Finding the strain along [010] under uniaxial stress that gives AlCo2Bi (P2_1) a chosen transverse strain

The aim is to find the strain along [010] under uniaxial stress at which the transverse strain of AlCo2Bi (P2_1) reaches -0.161 %, within 0.040 %. Calculations with PBE in VASP 6.6.1 answer this. The search is restricted to -1, -0.5, +0.5 and +1 %, since runs are possible at these settings alone.

The initial setting is -1 %. It gives 0.380 %. It is known that a crystal that is stretched in one direction usually shrinks across it. With the current value too high, this fixes the side on which the next setting lies. The run at +0.5 % gave -0.181 %. With this result, the target of -0.161 % is met within the tolerance. The search is complete.